The biaxial strain in the (001) plane giving a volume per atom of 17.865 Å³ ± 0.030 Å³ for CeFeSi (P4/nmm) is sought. Runs are made with CHGNet 0.3.0 in the chgnet package. Calculations can be carried out at -3, -1.5, 0, +1.5 and +3 % and at no other settings.

Starting at 0 %, a value of 18.007 Å³ is found. Result so far: too high. It is known that stretching a crystal usually gives it more volume. Accordingly, -3 % was run next and gave 17.776 Å³.

A straight line through the last two runs reaches the target at about -1.8 %. The nearest available setting, -1.5 %, gives 17.880 Å³. This is within the tolerance, and the search ends.